Si2GeSnC2 (Imm2): the pressure required for a given density

For Si2GeSnC2 (Imm2), the pressure was sought at which the density equals 5.148 g/cm³, within 0.020 g/cm³. The answer was obtained from PBEsol calculations in VASP 6.6.1. No runs can be made at settings other than 0, 3, 6 and 9 GPa.

At 0 GPa, the first run gave 5.023 g/cm³. So far the value is too low. The next setting, 3 GPa, was picked on the side indicated by the fact that pressure raises the density, and it gave 5.138 g/cm³. The target of 5.148 g/cm³ is met within the tolerance, so no further runs were needed.